**Selecting one of the crystals of space group P4/mmm by longitudinal speed of sound**

The aim is to find which of 14 crystals of space group P4/mmm has a longitudinal speed of sound of 5.3 km/s, to within 0.1 km/s. The longitudinal speed of sound is calculated for one candidate at a time with SevenNet-l3i5 in SevenNet.

Earlier calculations give the following values of volume per atom for the candidates.

```
candidate	volume per atom (Å³)
GePbSeS	25.45
HfFe2W	14.62
CaHf2SnO6	14.01
Fe3Pd2	13.49
La3TiAl2O9	11.56
Ba3MgP2O	32.67
CrW3O12	14.09
Mn2ZnCdO4	11.82
ScAlAs2	19.94
NaTi2BiO6	11.86
Ba2MnHgO4	18.57
CoNiPt4	13.80
ScAlSb2	25.27
ScAlP2	17.64
```

In earlier work on crystals of space group P4/mmm, those with a larger volume per atom were mostly found to have a lower longitudinal speed of sound. Candidates are picked with this in mind. A first calculation, for ScAlAs2, returns 5.1 km/s. The result lies below the target. The next choice, Ba2MnHgO4, has a smaller volume per atom of 18.57 Å³ and gives 3.0 km/s. With Ba2MnHgO4 the value drifted away from the target instead of approaching it. This indicates that the volume per atom is not the whole story, and the search continues. With the value below the target, a candidate with a smaller volume per atom is needed, and La3TiAl2O9 (11.56 Å³) gives 7.0 km/s. Linear estimate from the last two results: volume per atom about 14.54 Å³. Closest remaining candidate: HfFe2W, at 14.62 Å³. Result: 4.3 km/s. Drawing a straight line through the two latest results gives a volume per atom of about 13.49 Å³. Fe3Pd2, with 13.49 Å³, is the nearest of those remaining and gives 5.3 km/s. Fe3Pd2 gives 5.3 km/s, close enough to 5.3 km/s. The search took five runs.